Using GPAW with r2SCAN, a series of runs is made to locate the biaxial strain in the (100) plane at which the volume per atom of RbAgO (I4/mmm) matches 23.958 Å³ to within 0.020 Å³. Only the settings -1.5, -1, -0.5 and 0 % are available for these runs.

A first calculation at 0 % returns 24.404 Å³. It is known that stretching a crystal usually gives it more volume. With the present value too high, the search therefore moves to −1 %, which returns 24.108 Å³. A straight line through the last two runs reaches the target at about −1.51 %. The nearest available setting is −1.5 %, which gives 23.966 Å³. The search therefore stops at −1.5 %, where the value of 23.966 Å³ meets the target of 23.958 Å³. In all, three runs were needed.